## Finding the strain along [0001] under uniaxial stress that gives GaInP2 (P3m1) a chosen elastic constant C33

At which strain along [0001] under uniaxial stress does the elastic constant C33 of GaInP2 (P3m1) reach 143.83 GPa, within 0.80 GPa? We answer this with PBEsol calculations in Quantum ESPRESSO 7.5. Our calculations admit no settings other than 0, +1.2, +2.4 and +3.6 %.

The first run, at 0 %, gives 159.64 GPa. With the first run at the outermost setting and its value too high, all remaining settings lie on a single side. The calculation therefore continues with +2.4 %, which yields 149.94 GPa. A straight line through the two latest runs meets the target near +3.9 %. The closest setting on offer is +3.6 %. It returns 143.37 GPa. The value falls within the tolerance, which concludes the search.